Using PBEsol in VASP, we calculate the mean nearest-neighbour distance of one candidate at a time, looking among 14 crystals that contain gallium for one that gives 1.879 Å within 0.040 Å. Each candidate's mean atomic mass is known in advance and appears in the table.

\begin{tabular}{lr}
\hline
candidate & mean atomic mass (u) \\
\hline
Al2Ga4P3N3 (P3m1) & 39 \\
ScTaGa2 (Pmm2) & 91 \\
AlGa7C2O8 (P1) & 37 \\
GaInCd4Ag2Se8 (Amm2) & 93 \\
Y2Sc5GaN8 (C222) & 37 \\
ScGaIn2Sb4 (P3m1) & 104 \\
TiGaO3 (R3c) & 33 \\
YTiGa (P4/nmm) & 69 \\
ScAl2Ga3N6 (Cm) & 33 \\
Ga2CuIr (Heusler) & 99 \\
Ga4Ag2As2Se3S (C2) & 76 \\
GaInSbP (Cm) & 84 \\
LuGa2InO6 (P-3m1) & 53 \\
GaAlN2 (Pmc2\_1) & 31 \\
\hline
\end{tabular}

Earlier results for crystals that contain gallium show that those with a higher mean atomic mass mostly have a larger mean nearest-neighbour distance. We can use this to guide our choice. We start with Ga2CuIr. The calculation gives 2.605 Å. We are above the target, so we go to AlGa7C2O8, whose mean atomic mass of 37 u is lower. This gives 1.862 Å. This crystal matches the target closely enough, and the search is complete.